### On the biaxial strain in the (010) plane at which NbMoO5 (Amm2) attains a set mean nearest-neighbour distance

The search concerns NbMoO5 (Amm2): which biaxial strain in the (010) plane gives a mean nearest-neighbour distance of 1.9358 Å, within 0.0010 Å? It is carried out with PET-OMat-S in UPET. Runs are restricted to the settings -1, 0, +1 and +2 %.

The search begins at 0 %, which gives 1.9289 Å. The value so far is too low. Since stretching a crystal usually moves its atoms apart, +1 % was run next. It gave 1.9359 Å. The target of 1.9358 Å is met within the tolerance. The search is complete after two runs. Exactly 1.9358 Å would be expected at about +0.99 %, interpolating between runs.